## Share of Nb replaced by Ta required for a target lattice parameter c in NbP (I4_1md)

Calculations with PBE in the unnamed plane-wave code are used to find the share of Nb replaced by Ta at which NbP (I4_1md) has a lattice parameter c of 11.414 Å, within 0.001 Å. No settings other than 0, 25, 50, 75 and 100 % can be used for runs.

The initial calculation is performed at 100 % and yields 11.398 Å. The first run was made at one end of the available settings, and its value was too low. Only settings on one side remain, so 75 % was run next. It gave 11.403 Å. A linear estimate from the last two runs places the target at about 20 %. The run is made at 25 %, the nearest available setting, and gives 11.414 Å. With this, 11.414 Å is reached within the tolerance, and no further setting is tried.

A complete list of the runs, in the order in which they were carried out, is given below.

```
share replaced (%)   c (Å)
100                 11.398
75                  11.403
25                  11.414
```